We determine at what thickness of a film with (100) faces the mean nearest-neighbour distance of Zr2Ti2NbN5 (C2/m) comes to 2.04 Å within a tolerance of 0.01 Å. The calculations are carried out with MACE-MPA-0 in MACE 0.3.16. Runs are available at 4.5, 8.9, 13.4 and 17.9 Å and at no other setting.

A first calculation at 13.4 Å gives a value of 2.12 Å. Since the value is too high and a single point cannot indicate which way to proceed, a second run at 4.5 Å follows. It gives 2.04 Å. At 4.5 Å the result of 2.04 Å satisfies the target of 2.04 Å, and no further runs are needed. In total, two runs were made.